Take Ba3Ti2SnO9 (Pmm2). Which strain along [010] under uniaxial stress gives it a density of 6.141 g/cm³, to within 0.006 g/cm³? We'll find out by running MACE-MPA-0 in MACE. The choices are 0, +1.5, +3 and +4.5 %. Those are the only settings we can run.

Let's begin at 0 %. We get 6.175 g/cm³. The last value was too high. We know stretching a crystal usually lowers its density. That tells us the side to search. +3 % is next, and it gives 6.105 g/cm³. Put a straight line through those two points. The target sits at roughly +1.5 %. We run +1.5 %, the nearest setting, and get 6.143 g/cm³. That is inside the tolerance. We end the search after three runs.